**Solution: choosing among crystals of space group Cmmm by longitudinal speed of sound**

The task is to find, among 12 crystals of space group Cmmm, a crystal whose longitudinal speed of sound is 5.763 km/s to within 0.100 km/s. The longitudinal speed of sound is computed with SevenNet-0 in SevenNet, one crystal after another. The table below lists the volume per atom for each candidate, taken from earlier calculations.

| candidate | volume per atom (Å³) |
|---|---|
| IrRuO4 | 10.901 |
| TiMo | 16.055 |
| TiGe2SnO8 | 10.672 |
| ThWB4 | 11.447 |
| Fe2PdPt | 13.822 |
| Te2SO9 | 13.451 |
| Al6CoNiRu4 | 13.113 |
| Fe2Ni2Pt3Rh | 13.281 |
| YbPd4Pt | 18.222 |
| ZrHfS2O2 | 17.252 |
| YbPd3Pt2 | 18.256 |
| Mn2Ni9Pt | 11.497 |

Among crystals of space group Cmmm, a larger volume per atom has so far mostly gone with a lower longitudinal speed of sound. This guides the choice of the next candidate.

1. Starting with YbPd3Pt2, we find a longitudinal speed of sound of 3.940 km/s.
2. As the value falls short of the target, the next candidate is chosen with a smaller volume per atom. This is Fe2PdPt (13.822 Å³), which yields 4.102 km/s.
3. The result is below target, so TiGe2SnO8, with a smaller volume per atom of 10.672 Å³, is next. It gives 7.568 km/s.
4. A linear estimate from the last two points suggests a volume per atom near 12.312 Å³. The closest remaining candidate is Al6CoNiRu4, at 13.113 Å³, which gives 5.781 km/s.

The search ends here, since this is the crystal we wanted.